## The strain along a shortest lattice vector under uniaxial stress that gives Bi2Te2S (single layer) a chosen film height

The task is to find a strain along a shortest lattice vector under uniaxial stress for Bi2Te2S (single layer). At that strain along a shortest lattice vector under uniaxial stress, the film height should be 7.11 Å, within 0.01 Å. Calculations with PBE in CP2K answer this. The settings at which a calculation may be performed are restricted to 0, +1.2, +2.4 and +3.6 %.

Start at +1.2 %. The result is 7.08 Å. The value is too low. With one run, the direction is open. A second run at 0 % yields 7.11 Å. The target is 7.11 Å, and this is within the tolerance. We stop here.